We need the pressure that brings the band gap of HfO2 (P4_2/nmc) to 4.356 eV, within 0.009 eV. Runs are made with LDA (VWN) in FLEUR MaX-R8.1. Before these calculations, the structures were relaxed with PBE. Results can be obtained only for 0, 5, 10, 15 and 20 GPa.

Start at 10 GPa. Result: 4.402 eV.

Too high, and one point cannot show the trend. Second run at 15 GPa: 4.351 eV. That meets the target of 4.356 eV within the tolerance. No further runs are needed.